At which biaxial strain in the (100) plane does the in-plane stress of Mg2ZnO3 (I4/mmm) reach -3.9 GPa, within 0.4 GPa? We answer this with PBEsol calculations in VASP 6.6.1. The available settings are -1, -0.5, +0.5 and +1 %. No other settings can be run.

First run: -0.5 %, giving -1.8 GPa. The current result is too high. It is known that more stretching needs more tensile stress. This points to -1 %, which gives -3.7 GPa. The result meets the target of -3.9 GPa within the tolerance. The search ends after two runs.